At which share of Hg replaced by Zn does the band gap of HgCdSe2 (Pmn2_1) come to 0.712 eV, within 0.070 eV? Calculations with r2SCAN in the unnamed plane-wave code are used to answer this. Prior to these calculations, the structures were relaxed with PBE. Runs can be performed at 25, 50, 75 and 100 %, and at no other setting.

The search starts at 100 %, with a result of 1.216 eV. The first run used the extreme setting at one end of the available range, and its value was already too high. Only settings on one side of it could therefore bring the value down, and the next run used 50 %, which gave 0.570 eV. The runs at 50 % and 100 % enclose the target, so the next run is placed at 75 %, yielding 0.898 eV. The target of 0.712 eV falls between the results for 50 % and 75 %, which are neighbouring settings. Both results miss it by more than the tolerance. The nearest is 50 %, which gives 0.570 eV. On a straight line between the two, the target corresponds to roughly 61 %.

For reference, the runs are tabulated below in the order in which they were made.

| share replaced (%) | band gap (eV) |
|---|---|
| 100 | 1.216 |
| 50 | 0.570 |
| 75 | 0.898 |